This search goes through 12 crystals that contain selenium to find a band gap of 2.229 eV, within 0.200 eV. We calculate the band gap with DD-RSH-CAM in VASP 6.6.1 for one crystal at a time. r2SCAN+D3(BJ) provides the relaxed crystal structures that these calculations start from.

The table below lists the mean atomic mass of each candidate, which is already known:

```
candidate	structure	mean atomic mass (u)
In4SeS3	P1	79.3
BeSe	P-3m1	44.0
SnH20Se2C8Cl4	P2_1/c	15.3
PH2SeC8F3	P-1	17.7
Ga2SeS	R3m	62.6
Se2C	Pbcn	56.7
SeCO	R3m	35.7
Bi4Te4SeS	P2/m	145.7
Se2C	Pnma	56.7
Al2SeS	R3m	41.2
Bi2Te2Se	R-3m	150.4
In4Se3S	P1	91.0
```

Earlier results for crystals that contain selenium guide the search. In these crystals, the band gap is mostly smaller when the mean atomic mass is higher. The first candidate, BeSe, gives 4.349 eV. Too high, so we pick a crystal with a higher mean atomic mass, namely In4Se3S at 91.0 u. It yields 1.760 eV. A straight line through the last two results puts the target at a mean atomic mass of about 82.5 u. Among the crystals left, In4SeS3 comes nearest with 79.3 u, and it gives 1.927 eV. The value falls short, so the search moves to a lower mean atomic mass. Ga2SeS, at 62.6 u, returns 2.245 eV. This crystal is therefore the one the search looks for.